## Search among crystals that contain indium for a set elastic constant C13

The search covers 8 crystals that contain indium, and ends when a candidate with an elastic constant C13 of 58.4 GPa, within 1.0 GPa, is found. Each PET-OMAD-S calculation is done in UPET.

For reference, the table below lists the mean nearest-neighbour distance of every candidate from previous calculations.

<table>
<tr><th>candidate</th><th>structure</th><th>mean nearest-neighbour distance (Å)</th></tr>
<tr><td>ScAl2InN4</td><td>P3m1</td><td>1.963</td></tr>
<tr><td>GaIn6Sb7</td><td>R3m</td><td>2.783</td></tr>
<tr><td>AlGa2InAs4</td><td>P-42m</td><td>2.486</td></tr>
<tr><td>AlInP2</td><td>P-4m2</td><td>2.421</td></tr>
<tr><td>In5As2P3</td><td>R3m</td><td>2.568</td></tr>
<tr><td>GaIn3As3P</td><td>R3m</td><td>2.547</td></tr>
<tr><td>GaIn2SbAs4</td><td>I-4</td><td>2.561</td></tr>
<tr><td>Ga2InBiSb2</td><td>P3m1</td><td>2.687</td></tr>
</table>

The choice is guided by earlier results for crystals that contain indium: in these, the elastic constant C13 is mostly lower where the mean nearest-neighbour distance is larger. GaIn2SbAs4 is tried first and gives 43.7 GPa. The value is below the target. The next candidate has a smaller mean nearest-neighbour distance: AlInP2, at 2.421 Å, which gives 57.8 GPa. That matches the target of 58.4 GPa, and the search stops after two runs.